**Biaxial strain in the (11-20) plane as a means of setting the volume per atom of GeSnSe2 (R-3m)**

Calculations with PBE, run in VASP 6.6.1, are used to locate the biaxial strain in the (11-20) plane at which the volume per atom of GeSnSe2 (R-3m) comes to 25.7 Å³, with a tolerance of 0.1 Å³. Calculations are available at -3, -1.5, 0, +1.5 and +3 % and at no other settings.

The search opens with a run at -1.5 %, which gives 24.7 Å³.

So far the result is too low. It is known that stretching a crystal usually gives it more volume, and this points the search toward +1.5 %. The value there is 25.7 Å³. The target of 25.7 Å³ is thereby met within the tolerance, after two runs in all.